**Tuning the strain normal to the plane of WMo (Cmme) by biaxial strain in the (001) plane**

Using LAMMPS with EAM, I determine at which biaxial strain in the (001) plane the strain normal to the plane of WMo (Cmme) is -0.71 %, to within 0.10 %. The set of settings I can compute is fixed to -1.6, -0.8, +0.8 and +1.6 %, and no other setting can be checked.

Run 1 is at -1.6 %. It gives 1.33 %. So far the value is too high. It is known that a crystal that is stretched in a plane usually gets thinner across it. I therefore choose -0.8 % as the next setting and obtain 0.67 %. The linear estimate from the last two runs is about +0.87 %. The closest setting is +0.8 %. It gives -0.66 %. The result lies within the tolerance. I end the search after three runs.

All runs described so far are summarized below in the order in which I carried them out.

```
strain (%)  normal strain (%)
-1.6                     1.33
-0.8                     0.67
0.8                     -0.66
```